A crystal with a chosen mean nearest-neighbour distance among crystals of four elements

The task is to find which of 9 crystals of four elements has a mean nearest-neighbour distance of 2.1447 Å, to within 0.0300 Å. We work through the candidates one by one. The calculations use PBEsol in GPAW 26.7.0. For each candidate, the mean atomic mass is known in advance. The values are listed here.

| candidate | mean atomic mass (u) |
|---|---|
| Ge3PbTe2Se2 (C2/m) | 104.78 |
| HfTiSe2S2 (C2) | 74.74 |
| Cr4GaTlC2 (P-6m2) | 63.26 |
| Ca2Ge2Te3Se3 (Cm) | 84.51 |
| Mg2TiSnO6 (P4/mmm) | 31.12 |
| HfTiMo2Si4 (Pmm2) | 66.32 |
| Cu2Au2SnSb (I4mm) | 126.92 |
| AlGaInAs3 (Cc) | 72.72 |
| TiNb2VO8 (Pmmm) | 34.38 |

The choice was guided by earlier results for crystals of four elements. In that group, those with a higher mean atomic mass mostly have a larger mean nearest-neighbour distance. Our first candidate is Ge3PbTe2Se2, with a calculated mean nearest-neighbour distance of 2.8445 Å. Since the result is too high, we look for a lower mean atomic mass. TiNb2VO8 has 34.38 u. Its result is 1.9850 Å. The result is below the target. The next candidate should have a higher mean atomic mass. We choose Cr4GaTlC2, at 63.26 u. It gives 2.1567 Å. The value is close enough to 2.1447 Å. This crystal is the answer.